## Searching crystals that contain selenium for a target effective electron mass

We search 14 crystals that contain selenium for one with an effective electron mass of 0.131 mₑ, within 0.020 mₑ, computing candidates one by one with PBEsol in VASP. The table below lists the minimum direct gap for each candidate, as known from earlier calculations.

```json
[
  {"candidate": "Li2HgSnSe3S", "structure": "Cm", "minimum direct gap (eV)": 0.9},
  {"candidate": "SiGeSeS3", "structure": "P1", "minimum direct gap (eV)": 2.1},
  {"candidate": "CsLiSe2", "structure": "P6_3/mmc", "minimum direct gap (eV)": 1.4},
  {"candidate": "Na2MgSe2", "structure": "Ibam", "minimum direct gap (eV)": 2.1},
  {"candidate": "NaInSe2", "structure": "R-3m", "minimum direct gap (eV)": 1.2},
  {"candidate": "Mg3Zn2Se2S3", "structure": "Cm", "minimum direct gap (eV)": 2.2},
  {"candidate": "Mg2CdTe2Se", "structure": "P3m1", "minimum direct gap (eV)": 1.1},
  {"candidate": "ScAgSe2", "structure": "R3m", "minimum direct gap (eV)": 1.4},
  {"candidate": "Mg3Te2Se", "structure": "I-4m2", "minimum direct gap (eV)": 2.1},
  {"candidate": "Mg6ZnSe7", "structure": "R-3m", "minimum direct gap (eV)": 1.4},
  {"candidate": "ZnCdSe2", "structure": "Cm", "minimum direct gap (eV)": 0.8},
  {"candidate": "MgAlSe2I", "structure": "P2/m", "minimum direct gap (eV)": 1.4},
  {"candidate": "Zn3HgSe4", "structure": "P-4m2", "minimum direct gap (eV)": 0.4},
  {"candidate": "Na2Se", "structure": "antifluorite", "minimum direct gap (eV)": 2.0}
]
```

The choice is guided by earlier results for crystals that contain selenium: where the minimum direct gap is larger, the effective electron mass is mostly larger as well. We start with MgAlSe2I, which gives 0.164 mₑ. The value lies above the target. Next is Mg2CdTe2Se, whose minimum direct gap of 1.1 eV is smaller, and it gives 0.129 mₑ. Here the search ends, since this is the crystal that was looked for.